The goal is a mean nearest-neighbour distance of 2.1062 Å, to within 0.0300 Å, among 12 crystals that contain titanium. Candidates are calculated one after another with vdW-DF3-opt2 in Quantum ESPRESSO.

The candidates and their known mean atomic mass:

```
candidate	structure	mean atomic mass (u)
Ti6TaCu4Mo	I4/mmm	68
Ti2In	P6_3/mmc	70
TiSiC2	Pmc2_1	25
Ti3Ru2W	P4/mmm	88
ZrTi3Ge2	I4mm	63
Ti3Mo2	R-3m	67
TiNb2SiC4	P3m1	39
HfTi3Ge2	I4mm	78
Sr2TiSnO6	I4/m	44
TiTaNb2C4	P3m1	58
Ti2NiPtGe2	P-4m2	82
Ti3MoSi2	Fmm2	49
```

Earlier results for crystals that contain titanium show that those with a higher mean atomic mass mostly have a larger mean nearest-neighbour distance. This guides the choice of candidates.

The first candidate is Ti6TaCu4Mo, with a mean nearest-neighbour distance of 2.6732 Å.

Since that is too high, TiNb2SiC4, with a lower mean atomic mass of 39 u, is next. Result: 1.9998 Å.

Linear estimate: mean atomic mass ≈ 44 u. Closest remaining candidate: Sr2TiSnO6, at 44 u. Result: 2.0995 Å.

The crystal fits the target 2.1062 Å. The search is finished.